Which of 12 crystals of three elements attains a transverse speed of sound of 3.31 km/s, within a tolerance of 0.10 km/s? Candidates are calculated in turn, at the MACE-MPA-0 level in MACE.

Previous calculations provide the volume per atom for all of the candidates. These values are given below.

| candidate | structure | volume per atom (Å³) |
|---|---|---|
| Ti3InN4 | Pm-3m | 10.54 |
| ZrHfO4 | R-3m | 11.16 |
| TaMoN2 | P6_3/mmc | 10.40 |
| MgMn3F8 | Immm | 13.41 |
| ZrMoN2 | P6_3/mmc | 11.14 |
| HfNiGe | P4/nmm | 15.79 |
| VMo3N4 | P-3m1 | 9.73 |
| Pb2SeS | Pmmn | 28.76 |
| TaVO4 | Pmn2_1 | 11.59 |
| Ta2VN3 | P-62m | 10.75 |
| Y3As2P | Immm | 24.20 |
| KDyTe2 | R-3m | 36.19 |

Which candidate to try is decided with reference to crystals of three elements, for which earlier work shows that a larger volume per atom is mostly accompanied by a lower transverse speed of sound.

The calculation for Ti3InN4, the first candidate, yields 4.51 km/s.

This is too high, so a crystal with a larger volume per atom is taken next: Y3As2P, whose volume per atom is 24.20 Å³. It gives 3.22 km/s.

This is the crystal that was looked for, and no further candidates need be examined.